Aim: find which of 9 crystals of space group P-3m1 reaches a minimum direct gap of 0.79 eV, give or take 0.10 eV. Method TPSS, program VASP 6.6.1, one crystal at a time. The geometries come from an earlier relaxation with r2SCAN.

The candidates with their known mean atomic mass:

| candidate | mean atomic mass (u) |
|---|---|
| SnPb2Te2Se | 144.5 |
| K2PtC2 | 59.5 |
| ZrHf2O6 | 60.5 |
| Hf2SnO6 | 63.5 |
| K2BaMgP2O8 | 30.7 |
| Hf2GeO6 | 58.4 |
| Ba3Ta2ZnO9 | 65.6 |
| BaCd2P2 | 84.8 |
| Hf2TiO6 | 55.6 |

Earlier results for crystals of space group P-3m1 show that those with a higher mean atomic mass mostly have a smaller minimum direct gap. I use this to choose the next candidate. The first crystal I calculate is SnPb2Te2Se, with a minimum direct gap of 0.45 eV. The result is too low. Next is BaCd2P2, with a mean atomic mass of 84.8 u, which is lower. It gives 0.83 eV. It matches 0.79 eV within the tolerance, so this is the crystal I wanted.